The aim is to find, among 9 crystals that contain rhenium, one with a formation energy of −0.60 eV/atom, within 0.02 eV/atom. Candidates are calculated one at a time with PBE+D3(BJ) in GPAW.

The table lists the mean atomic mass of each candidate, which is already known.

| candidate | structure | mean atomic mass (u) |
|---|---|---|
| ReW2MoS8 | Pm | 76 |
| ReWSeS3 | Cm | 91 |
| ReSeS | P-3m1 | 99 |
| Ti2ReWS8 | P-6m2 | 60 |
| HfReSe4 | P2/m | 113 |
| V3ReSe4S4 | P-6m2 | 65 |
| ReWMo2Se8 | P-6m2 | 99 |
| ReMoS4 | P-6m2 | 68 |
| TaRe2WTe8 | Pm | 147 |

In earlier results for crystals that contain rhenium, crystals with a higher mean atomic mass mostly show a higher formation energy, and the candidates are chosen accordingly.

Starting with ReW2MoS8, the formation energy comes out as −0.76 eV/atom. Since the result is too low, ReWSeS3 is chosen for its higher mean atomic mass (91 u). It gives −0.60 eV/atom. Here the result falls within the tolerance, identifying this crystal as the one looked for.